## The density of In2AsP (R3m) as a function of biaxial strain in the (0001) plane

We ask at which biaxial strain in the (0001) plane the density of In2AsP (R3m) reaches 4.88 g/cm³, within 0.02 g/cm³. PBE calculations in VASP answer this. Calculations are available only at -2.4, -1.2, 0, +1.2 and +2.4 %.

A first run at +2.4 % yields 4.81 g/cm³. Because stretching a crystal usually lowers its density, a result that is too low points to 0 %. That setting gives 4.97 g/cm³. A linear estimate from the last two runs gives about +1.3 %. We run at +1.2 %, the closest setting, and obtain 4.89 g/cm³. This value is close enough to 4.88 g/cm³. The search is complete after three runs.